At which share of C replaced by Ge does C (diamond) reach a mean nearest-neighbour distance of 2.2203 Å, within 0.0500 Å? This is determined by calculations with LDA in GPAW. Runs exist for 0, 12.5, 50, 87.5 and 100 % only. Other settings are not covered.

A first calculation at 100 % gives 2.4386 Å. The search started at an end of the setting range. That run gave a value above the target, so the remaining candidates all lie on one side of it. 50 % is next and gives 1.9671 Å. From the last two points, a straight line predicts the target at about 77 %. Running at 87.5 %, the nearest available value, gives 2.2083 Å. The result matches 2.2203 Å within the tolerance. The search ends after three runs.